**Matching a prescribed effective hole mass within crystals of three elements**

Which of 13 crystals of three elements has an effective hole mass of 1.8 mₑ, to within 0.1 mₑ? The effective hole mass is obtained candidate by candidate from WC calculations in Quantum ESPRESSO. The crystal structures were relaxed beforehand with PBE.

Each candidate's minimum direct gap has been determined in earlier calculations. The values are as follows.

\begin{tabular}{lrr}
\hline
candidate & structure & minimum direct gap (eV) \\
\hline
LaScO3 & C2/m & 3.85 \\
ScInN2 & P4/nmm & 0.59 \\
Pb3SeS2 & I4/mmm & 0.33 \\
Pb2Bi2O5 & P2\_1/c & 2.24 \\
BiAsO4 & Cmcm & 2.17 \\
AlTlH4 & C2/c & 1.39 \\
TiSiC2 & R3m & 1.34 \\
LuNbO4 & P-4m2 & 2.06 \\
TlReS4 & I4\_1/amd & 1.09 \\
Al2SbAs & P-4m2 & 1.03 \\
YInN2 & P4/nmm & 0.74 \\
YNbO4 & P-4m2 & 2.05 \\
CdPbTe2 & P3m1 & 0.64 \\
\hline
\end{tabular}

Earlier results for crystals of three elements show that those with a larger minimum direct gap mostly have a larger effective hole mass. This trend guides the choice of candidates. The first candidate is Al2SbAs, with an effective hole mass of 0.2 mₑ. As the result falls short of the target, the next candidate has a larger minimum direct gap. This is Pb2Bi2O5, at 2.24 eV, which gives 1.2 mₑ. A result below the target calls for a crystal with a larger minimum direct gap. The next candidate, LaScO3 (3.85 eV), gives 1.8 mₑ. After three runs, the search ends with LaScO3, whose value of 1.8 mₑ meets the target.